### Effect of strain along [001] under uniaxial stress on the transverse strain of AlAgSe2 (I-42d)

The question is which strain along [001] under uniaxial stress brings the transverse strain of AlAgSe2 (I-42d) to 0.403 %, within 0.040 %. It is answered with HSE06 in VASP. The data set covers -1, -0.5, +0.5 and +1 % and no other settings.

The first run, at +1 %, gives -0.393 %. Because a crystal that is stretched in one direction usually shrinks across it, a value that is too low calls for a move to +0.5 %. The run with +0.5 % gives -0.199 %.

Drawing a straight line through the last two results puts the target near -1.05 %. The closest setting we can use is -1 %. The result is 0.391 %. That is within the tolerance. In total the search took three runs.

All runs from this search are listed below in the order they were made.

| strain (%) | transverse strain (%) |
|---|---|
| 1 | -0.393 |
| 0.5 | -0.199 |
| -1 | 0.391 |